Using SIESTA 5.4.2 with LDA, I determine which of 11 crystals of four elements has a minimum direct gap of 0.487 eV, to within 0.100 eV, by calculating one candidate after another. I took the crystal structures from a previous relaxation with r2SCAN+rVV10. Known beforehand is the mean atomic mass of each candidate, as listed here:

| candidate | structure | mean atomic mass (u) |
|---|---|---|
| SnBiSbTe4 | R-3m | 137.1 |
| Sn3Sb6Te11Se | Cm | 122.3 |
| Sc6Sn3Te11Se | Cm | 100.4 |
| GeSnPb2F8 | P4mm | 63.1 |
| MgZnSn2O4 | P4mm | 48.9 |
| Ca2GeSnF8 | P4mm | 35.3 |
| CaZnSn2O4 | P4mm | 50.9 |
| Mg2ZnSn3O6 | Pm | 47.2 |
| ScGe2SbTe5 | P3m1 | 105.6 |
| NbSn2BiO6 | R3 | 63.5 |
| Sn3Bi6Te11Se | Cm | 147.3 |

Earlier results for crystals of four elements show that those with a higher mean atomic mass mostly have a smaller minimum direct gap. I use this to guide the choice of the next candidate.

For the first candidate, NbSn2BiO6, the result is 2.351 eV.

The value is above the target. I move to Sn3Sb6Te11Se, whose mean atomic mass is higher (122.3 u), and obtain 0.259 eV.

The linear estimate points to a mean atomic mass of about 115.9 u. I take ScGe2SbTe5, whose mean atomic mass of 105.6 u is nearest among the remaining ones, and get 0.449 eV.

The result is close enough to 0.487 eV, so this crystal is my answer.